It was to be determined at which share of Na replaced by Li the Debye temperature of NaI (rock salt) comes to 210 K within 2 K. Calculations were performed with VASP at the PBEsol level. For this search, computations are limited to the settings 0, 25, 75 and 100 %.

Initially, 0 % was used, and 161 K was obtained. A value below the target was obtained in the first run, which used a setting at one end of the range. The search is therefore continued on the one remaining side, with 75 %. The result is 192 K. The previous change proved too small. Proceeding in the same direction, a run at 100 % was carried out and yielded 209 K. This lies within the tolerance, and the search is ended.